Biaxial strain in the (001) plane needed for a given density in GeO2 (P4_2/mnm)

Goal: find the biaxial strain in the (001) plane at which the density of GeO2 (P4_2/mnm) reaches 6.006 g/cm³, within 0.010 g/cm³. Calculations with PBEsol in Quantum ESPRESSO 7.5. Runs are possible only at -1.6, -0.8, 0, +0.8 and +1.6 %.

Starting at 0 %: 6.135 g/cm³. Current result: too high. Because stretching a crystal usually lowers its density, +0.8 % is the setting to try next. The run gives 6.067 g/cm³.

The last two runs put the target at about +1.52 % on a straight line. The closest setting, +1.6 %, gives 5.999 g/cm³. This result is close enough to 6.006 g/cm³, and the search ends.